Finding the share of Pb replaced by Sn that gives La4Pb3 (I-43d) a chosen volume per atom

The share of Pb replaced by Sn is varied until the volume per atom of La4Pb3 (I-43d), calculated with MACE-MPA-0 in MACE, lies within 0.05 Å³ of 34.62 Å³. The choice is limited to 0, 16.7, 66.7, 83.3 and 100 %, since runs are possible only there.

The search starts at 83.3 %, which gives 33.71 Å³. Too low, but a single run gives no direction. A second run at 16.7 % gives 34.43 Å³. Since the last step fell short, the search moves on to 0 %, which gives 34.60 Å³. The result is within the tolerance, and no further run is needed.

The table below lists all runs in the order in which they were made.

```
share replaced (%)  volume per atom (Å³)
83.3                               33.71
16.7                               34.43
0                                  34.60
```